Among 9 crystals that contain gallium, one is sought whose mean nearest-neighbour distance lies within 0.03 Å of 2.67 Å. Each candidate is calculated in turn with RPBE+D3 in VASP. The candidates with their known mean atomic mass are as follows.

| candidate | mean atomic mass (u) |
|---|---|
| GaN (zinc blende) | 41.87 |
| Ga2TeSe (R3m) | 86.50 |
| GaAs (zinc blende) | 72.32 |
| GaAlSb2 (R3m) | 85.06 |
| AlGaO3 (R3) | 28.94 |
| AlGaCdTe4 (I-4) | 102.79 |
| AlGaIn2S6 (P-6m2) | 51.87 |
| GaCuS2 (Pmn2_1) | 49.35 |
| AlGaIn2O6 (P-6m2) | 42.23 |

Among crystals that contain gallium, earlier calculations indicate that a higher mean atomic mass usually goes with a larger mean nearest-neighbour distance, and the search is guided accordingly.

The search starts with AlGaIn2S6, which gives 2.46 Å. Since the value lies below the target, GaAlSb2 is chosen for its higher mean atomic mass of 85.06 u. Its result is 2.68 Å. This crystal meets the target of 2.67 Å, which concludes the search after two runs.